Finding the biaxial strain in the (001) plane that gives Al3Cu2Ir (Cmmm) a target volume per atom

Aim: find the biaxial strain in the (001) plane at which Al3Cu2Ir (Cmmm) has a volume per atom of 13.503 Å³, within 0.020 Å³, using PBEsol in VASP 6.6.1. Settings are limited to 0, +1.2, +2.4 and +3.6 %.

A first run at 0 % yields 13.068 Å³. The current result is too low. This points to +1.2 %, because stretching a crystal usually gives it more volume, and the run at +1.2 % gives 13.176 Å³. The last step moved toward the target but fell short, so the next run is at +2.4 %, further on. It gives 13.325 Å³. From the last two runs, a straight line points to about +3.8 %. Running at the nearest setting, +3.6 %, gives 13.498 Å³. That is close enough to the target of 13.503 Å³, and the search stops after four runs.